# Determination of the pressure that gives InN (wurtzite) a prescribed lattice parameter a

This entry determines the pressure at which InN (wurtzite) attains a lattice parameter a of 3.55 Å, within a tolerance of 0.01 Å. The calculations use r2SCAN+D3(BJ) and were run in VASP. Only the settings 0, 5, 10, 15 and 20 GPa are accessible to calculation.

A first calculation at 5 GPa yields 3.50 Å. The next run uses 0 GPa and gives 3.54 Å. This setting was chosen because the value so far was too low, and pressure usually shortens the lattice parameters. The deviation from the target is within the tolerance, and the search ends here.